Among 13 crystals that contain gallium, one with a band gap of 2.9 eV, within 0.1 eV, is sought. Calculations with r2SCAN-L in VASP are run one candidate at a time. Before these calculations, the structures had been relaxed with r2SCAN.

The following table lists the candidates with their mean atomic mass, known beforehand.

| candidate | mean atomic mass (u) |
|---|---|
| YGaPt2 (P6_3/mmc) | 137.20 |
| Sc2AlGaN4 (I-4) | 30.33 |
| GaSnCl5 (Immm) | 52.24 |
| BaZn3Ga (I4mm) | 80.64 |
| MgGaInO4 (R3m) | 38.98 |
| SrZn3Ga (I4mm) | 70.70 |
| Ga2PN (Pmn2_1) | 46.11 |
| Zr2GaSb3 (P-4m2) | 102.91 |
| GaSnBr5 (Immm) | 83.99 |
| CaZn3Ga (I4mm) | 61.19 |
| InGaZnO4 (R3m) | 44.85 |
| GaSnF5 (Immm) | 40.49 |
| GaInCdO4 (R3m) | 51.56 |

Among crystals that contain gallium, a higher mean atomic mass mostly goes with a smaller band gap. This follows from earlier results and guides the search.

1. The search begins with MgGaInO4. Its band gap is 2.4 eV.
2. Since the value is too low, we move to a lower mean atomic mass. The candidate is Sc2AlGaN4 (30.33 u), which gives 2.9 eV.

This matches the target of 2.9 eV. The search stops with this crystal.